Among 15 crystals that contain aluminium, one is sought whose band gap equals 1.57 eV, to within 0.08 eV. Candidates are calculated one after another with rVV10, using Quantum ESPRESSO.

The table below lists the mean nearest-neighbour distance of every candidate, taken from earlier calculations.

```
candidate,mean nearest-neighbour distance (Å)
AlB2Sb3 (P3m1),2.425
AlGa2N3 (P3m1),1.943
AlBAs2 (P-6m2),2.210
Al2GaInN4 (P-42m),1.968
AlB2N3 (Fmm2),1.525
AlP (R-3m),2.333
V3Al (Pm-3n),2.478
LiAlSi (half-Heusler),2.581
AlRh (CsCl type),2.618
Al2Cu (CdI2 type),2.591
Zr3Al (Pm-3n),2.861
AlGa2N3 (Fmm2),1.836
V2AlC (P6_3/mmc),2.205
AlInP2 (P-4m2),2.468
AlS (P6_3/mmc),2.341
```

Among crystals that contain aluminium, previous calculations indicate that a larger mean nearest-neighbour distance generally accompanies a smaller band gap. The search is directed accordingly.

The search begins with AlB2N3, for which the calculation gives 2.96 eV.

Because this value is above the target, the next calculation concerns Al2GaInN4, whose mean nearest-neighbour distance is larger, at 1.968 Å. It returns 1.62 eV.

The value lies within the tolerance of the target, and the crystal sought has been identified after two runs.